## Finding a crystal with a chosen change in volume per atom among point defects in crystals that contain selenium

Among 11 point defects in crystals that contain selenium, one with a change in volume per atom of -1.407 %, within 0.200 %, is to be found. Candidates are calculated one by one with PBE+D3(BJ) in GPAW 26.7.0. Before the search, we gather the distance to the site's neighbours of each candidate from earlier calculations into a table.

```
candidate,crystal structure,defect,mean distance to neighbours (Å)
MoSeS,P-6m2,12.5% N,2.013
ZrTiSe2S2,P-3m1,25% P,2.470
Ga2In6Se5S3,Pm,20% Br,2.812
NbSeS,P-6m2,"Mo-doped, cell of 24 atoms",2.436
Ga4TeSe3,P3m1,"Sb-doped, cell of 48 atoms",2.601
WMoSeS3,P3m1,"As-doped, cell of 36 atoms",2.543
NbW3Se8,Pmm2,"Mo-doped, cell of 24 atoms",2.537
Sn2SeS3,P3m1,"As-doped, +1% biaxial strain in the (0001) plane, cell of 24 atoms",2.703
ZrHfSnSe6,P3m1,"Bi-doped, cell of 36 atoms",3.035
TaWSe3S,P3m1,"Bi-doped, cell of 24 atoms",3.027
PtSeS,P3m1,"Ti-doped, cell of 24 atoms",2.576
```

We can be guided by a trend seen before in point defects in crystals that contain selenium: those with a larger distance to the site's neighbours mostly have a larger change in volume per atom.

1. Starting with As-doped WMoSeS3, we find a change in volume per atom of -0.598 %.
2. Too high. We therefore choose Mo-doped NbSeS, whose distance to the site's neighbours is smaller (2.436 Å), and find -1.097 %.
3. This is too high, so we turn to a crystal with a smaller distance to the site's neighbours: MoSeS with 12.5% N, with 2.013 Å. It gives -1.522 %.

Since this crystal meets the target, the search is finished after three runs.